The elastic constant C44 of crystals that contain tin: selection of a crystal with the wanted value

Among 14 crystals that contain tin, one with an elastic constant C44 of 67.65 GPa within 2.00 GPa is searched for. Each candidate is calculated in turn with PET-OMAD-S using UPET 0.3.1. Earlier calculations give the following values of mean nearest-neighbour distance for the candidates.

\begin{tabular}{lrr}
\hline
candidate & structure & mean nearest-neighbour distance (Å) \\
\hline
Au2Sn & I4/mmm & 2.846 \\
Sn3P4 & P6\_3/m & 2.522 \\
CdSnBiP & R3m & 2.613 \\
CuAg5Sn6 & R-3 & 2.721 \\
Ge11Sn3 & R3m & 2.503 \\
Cs2SnPbCl6 & P4/mmm & 2.997 \\
Si5Ge4Sn & R3m & 2.407 \\
CsSnBrCl2 & P4/mmm & 3.005 \\
Ca3SnS & Pm-3m & 2.840 \\
CaSnO3 & cubic perovskite & 2.176 \\
ScCuSn & half-Heusler & 2.662 \\
Li2WSnO6 & P4/m & 2.004 \\
MgInAgSn & F-43m & 3.054 \\
SiSn & P-3m1 & 2.538 \\
\hline
\end{tabular}

The choice is guided by a trend seen in earlier results for crystals that contain tin: as the mean nearest-neighbour distance rises, the elastic constant C44 mostly falls.

1. MgInAgSn is calculated first, giving 7.50 GPa.
2. Too low. A smaller mean nearest-neighbour distance is chosen next, that of CaSnO3 (2.176 Å), which yields 68.03 GPa.

The search among the crystals ends here, since this one fulfils the condition.